# A search over the biaxial strain in the (001) plane for the density of HfTiSi2Ge2 (C2)

The target is a density of 7.74 g/cm³ for HfTiSi2Ge2 (C2), with a tolerance of 0.02 g/cm³, and the setting to be varied is the biaxial strain in the (001) plane. The calculations are done with PBEsol in VASP. It should be kept in mind that the runs are restricted to the settings -1.2, 0, +1.2 and +2.4 %.

The search begins at +2.4 %, where the result is 7.29 g/cm³. Stretching a crystal usually lowers its density, as is known from physics. With the current value too low, this fixes the side on which the next setting lies, and +1.2 % was therefore run. Its result was 7.43 g/cm³.

By a linear estimate from the two most recent runs, the target lies at about -1.5 %. The calculation at the nearest available setting, -1.2 %, gives 7.74 g/cm³. This result lies close enough to the target, so no further runs are needed.